We determine the biaxial strain in the (001) plane at which the in-plane stress of SiGeC (Imm2) reaches 3.648 GPa to within 0.400 GPa, using PET-OMat-S calculations performed with UPET 0.3.1. The set of settings at which runs were possible comprises -2, -1, +1 and +2 % and no others.

At +1 %, the first result is 1.846 GPa.
The current value is too low. As more stretching needs more tensile stress, the appropriate next setting is +2 %, for which the calculation returned 3.726 GPa.
The value thus meets the target of 3.648 GPa within the stated tolerance, and the search ends here after two runs.
The interpolated setting for exactly 3.648 GPa is approximately +1.96 %.